Out of 10 crystals of four elements, we wanted the one whose density is 6.44 g/cm³, give or take 0.30 g/cm³. Each candidate was calculated in turn with rev-vdW-DF2, using CP2K.

The mean atomic mass of every candidate was known beforehand. Here it is:

| candidate | mean atomic mass (u) |
|---|---|
| TiNbVSi6 (P2) | 40.03 |
| ReWTe2S2 (P3m1) | 114.89 |
| Zn2Cd2Te3Se (R3m) | 102.17 |
| NbWCN (Pmm2) | 75.69 |
| ZrPtSb2Br2 (Pm) | 114.94 |
| YSc2In2N5 (C2/m) | 47.85 |
| Nb3WSeS7 (P3m1) | 63.83 |
| AlBCS (P3m1) | 20.47 |
| HfTaNbC3 (P3m1) | 81.40 |
| Re4TeSe4S3 (Pm) | 107.04 |

For crystals of four elements, earlier results suggest a trend: the mean atomic mass and the density tend to rise together, so those with a higher mean atomic mass mostly have a higher density. This guides which one to pick.

1. The search begins with HfTaNbC3. Its density is 11.81 g/cm³.
2. This is more than the target, which points toward a lower mean atomic mass. AlBCS, with 20.47 u, gives 2.82 g/cm³.
3. A straight line through the last two results puts the target at a mean atomic mass of about 45.00 u. Of the crystals left, YSc2In2N5 comes nearest (47.85 u), and it gives 6.25 g/cm³.

This is close enough to the target of 6.44 g/cm³, so the search ends here, after three runs.